The band gap of crystals that contain arsenic: finding a match to a target

Which of 15 crystals that contain arsenic has a band gap of 1.26 eV, within 0.05 eV? The band gap is calculated with optPBE-vdW in VASP, one candidate at a time. For each candidate, the formation energy is known from earlier calculations:

| candidate | formation energy (eV/atom) |
|---|---|
| Ga3AgAs2Te2 (P-4m2) | -0.270 |
| Al2BAs3 (Imm2) | -0.250 |
| Al5InAs6 (C222) | -0.496 |
| Zn2SiSnAs4 (I-4) | -0.176 |
| Sc3AgAs2Te2 (P-4m2) | -0.805 |
| Al3SbAsP (Cm) | -0.473 |
| As4SeS (P-3m1) | -0.039 |
| La2AsN (P4/nmm) | -1.483 |
| AgBi3As2Te2 (P-4m2) | 0.102 |
| CsCd4AsN2 (P4/mmm) | 0.273 |
| B3SbAsP (Cm) | 0.037 |
| CsZn4AsN2 (P4/mmm) | 0.025 |
| Y3AgAs2Te2 (P-4m2) | -0.936 |
| Cs4Ca4SbAs2P (I4mm) | -0.933 |
| In3SbAsP (Cm) | -0.163 |

Earlier results for crystals that contain arsenic show that those with a higher formation energy mostly have lower values of band gap. This guides the choice.

Calculated first, Al2BAs3 gives 0.86 eV. The value is too low, so Al5InAs6 is tried next for its lower formation energy of -0.496 eV/atom. It gives 1.27 eV. This is the crystal that was looked for, and the search ends.